At which pressure does the change in volume per atom of BiFeO3 (R3c) come to -17.82 %, within 0.70 %? To answer this, PET-OMat-S calculations are run in UPET at several settings. No run can be made at settings other than 5, 10, 15 and 20 GPa.

The starting point is 15 GPa, and the result there is -16.09 %. The value is too high. Since one run alone does not tell which direction lowers it, a second run follows at 10 GPa, giving -7.75 %. The last step increased the distance to the target, so the next setting, 20 GPa, lies on the other side. It gives -17.83 %. The search is complete after three runs, because this value is within the tolerance.

All of the runs from the steps above are collected here in the order they were carried out.

```
pressure (GPa)	change in volume (%)
15	-16.09
10	-7.75
20	-17.83
```